# A search for a set formation energy across crystals that contain niobium

We search 11 crystals that contain niobium for a formation energy of −1.01 eV/atom within 0.10 eV/atom, running LDA in VASP on one candidate after another. We have the mean atomic mass for all candidates in advance, as listed here.

```json
[
  {"candidate": "Nb3AlNiMo3", "structure": "Pmm2", "mean atomic mass (u)": 81.53},
  {"candidate": "La2ScNbO7", "structure": "Ama2", "mean atomic mass (u)": 47.97},
  {"candidate": "Ta2NbW5C2N6", "structure": "I4mm", "mean atomic mass (u)": 92.63},
  {"candidate": "Ta2NbC3", "structure": "P-3m1", "mean atomic mass (u)": 81.81},
  {"candidate": "NbAlRu2", "structure": "P4/mmm", "mean atomic mass (u)": 80.51},
  {"candidate": "NbReSe3S", "structure": "P3m1", "mean atomic mass (u)": 91.35},
  {"candidate": "CsLiNb2S6", "structure": "R32", "mean atomic mass (u)": 51.80},
  {"candidate": "NbMoO4", "structure": "P-42_1m", "mean atomic mass (u)": 42.14},
  {"candidate": "Nb5Mo3", "structure": "R32", "mean atomic mass (u)": 94.05},
  {"candidate": "NbIrS", "structure": "Pmn2_1", "mean atomic mass (u)": 105.73},
  {"candidate": "ZrNbSiGe", "structure": "Pmm2", "mean atomic mass (u)": 71.21}
]
```

For crystals that contain niobium, earlier results link a higher mean atomic mass to a higher formation energy in most cases, and the search follows this trend.

We start with NbReSe3S, which gives −0.59 eV/atom. Above target. Next comes Nb3AlNiMo3, with a lower mean atomic mass (81.53 u), and the result is −0.10 eV/atom. Contrary to the guiding rule, Nb3AlNiMo3 lands further from the target. The mean atomic mass does not decide the outcome alone, and we go on. To bring the value down, we pick a crystal with a lower mean atomic mass, ZrNbSiGe at 71.21 u. It gives −0.50 eV/atom. The linear estimate from the last two results points to a mean atomic mass near 58.05 u. We take CsLiNb2S6 (51.80 u), the nearest of those left, and get −1.01 eV/atom. That result matches the target within the tolerance, and this crystal is the one the search looks for.